To find the biaxial strain in the (0001) plane at which Mo2TeSe3 (P3m1) has a mean nearest-neighbour distance of 2.567 Å (within 0.001 Å), I ran PET-MAD-S 1.6+D3(BJ) calculations in UPET. Runs are restricted to the following settings: -1.6, -0.8, 0, +0.8 and +1.6 %.

Starting at 0 %, the result is 2.561 Å. So far the value is too low. The next setting follows from the fact that stretching a crystal usually moves its atoms apart, which points to +1.6 %. Its result is 2.574 Å. From the last two runs, a linear estimate lands at about +0.74 %. At +0.8 %, the closest setting available, the result is 2.567 Å. With this result inside the tolerance, the search is complete after three runs.

The runs from the description above, listed in the order they were done:

| strain (%) | mean nearest-neighbour distance (Å) |
|---|---|
| 0 | 2.561 |
| 1.6 | 2.574 |
| 0.8 | 2.567 |